Finding the pressure that gives InAg2Au (Heusler) a chosen density

We want to find the pressure at which InAg2Au (Heusler) has a density of 13.036 g/cm³, with a tolerance of 0.090 g/cm³. To do this, we run WC calculations in SIESTA at several settings. The calculations can only be run at the following settings: 0, 3, 6 and 12 GPa.

A first run at 0 GPa returns 12.197 g/cm³.

The result so far is too low. Since pressure raises the density, the next setting should lie on the side that corrects this, so we ran 3 GPa, which gave 12.496 g/cm³.

Assuming the result changes linearly through the last two runs, the target lies at about 8.4 GPa. Using the nearest possible setting, 6 GPa, we obtain 12.768 g/cm³.

We moved in the right direction but stopped short of the target. Going on to 12 GPa gives 13.209 g/cm³.

The search ends without a setting that meets the target. The target of 13.036 g/cm³ lies between the results for 6 GPa and 12 GPa, which are neighbouring settings, but neither result is within the tolerance. The closer of the two is 12 GPa, with 13.209 g/cm³. A straight line between the two results reaches the target at about 9.6 GPa.